### Search over pressure for a chosen lattice parameter a of PtSe2 (CdI2 type)

The aim was to find the pressure at which the lattice parameter a of PtSe2 (CdI2 type) reached 3.765 Å, within 0.001 Å. This was determined by calculations with PBE+D3(BJ) in VASP 6.6.1. Only the settings 0, 0.5, 1 and 2 GPa were open to calculation.

The run at 0 GPa came first and gave 3.771 Å. 1 GPa was tried next and gave 3.765 Å. It had been chosen because the value was too high and because pressure usually shortens the lattice parameters. The result lay within the tolerance around the target of 3.765 Å, so no further run was made.